The task is to find the pressure at which the volume per atom of GePb5C4 (P3m1) reaches 20.513 Å³, within 0.040 Å³. This is answered by calculations with r2SCAN in VASP. A run may be performed at each of the settings 0, 1, 2 and 3 GPa, but at no other setting.

A first run is made at 0 GPa. It gives 21.065 Å³. The result so far is too high, and since pressure lowers the volume per atom, the setting 2 GPa is the appropriate next step. It gives 20.536 Å³. This lies within the tolerance of the target value, and no further runs are needed.